Finding the number of layers that gives Ni2TeSe (R3m) the wanted density of states near the Fermi level

The question here is what number of layers brings the density of states near the Fermi level of Ni2TeSe (R3m) to 0.80 states/eV per atom, to within 0.01 states/eV per atom. Calculations with PBE+D3(BJ) in VASP answer it. The settings we could run are 1, 2, 3 and 4 layers. Nothing in between was computed.

Starting at 1 layer gives 0.95 states/eV per atom. The value from the first run is too high, and that run used the end setting of the range. So the only settings worth trying are on the opposite side. With 2 layers the result is 0.80 states/eV per atom. Good enough. The search ends here, after two runs in total.